Finding the biaxial strain in the (001) plane that gives LaInCu2O4 (C2/m) a chosen band gap

For LaInCu2O4 (C2/m), we search for the biaxial strain in the (001) plane that brings the band gap to 1.914 eV, accepting any result within 0.010 eV. All runs use HSE03 in the unnamed code. The structures were not relaxed with the method used for these calculations. They come from an earlier relaxation with PBE. Runs are available at -2, -1, 0, +1 and +2 % and at no other settings.

We begin at 0 % and obtain 2.074 eV. The result is higher than wanted. Which way to move is not yet known from one run, so the next calculation is at +1 %. It gives 1.996 eV. Drawing a straight line through the last two points puts the target near +2.1 %. We run the closest available setting, +2 %, and obtain 1.911 eV. With this result inside the tolerance, we stop after three runs.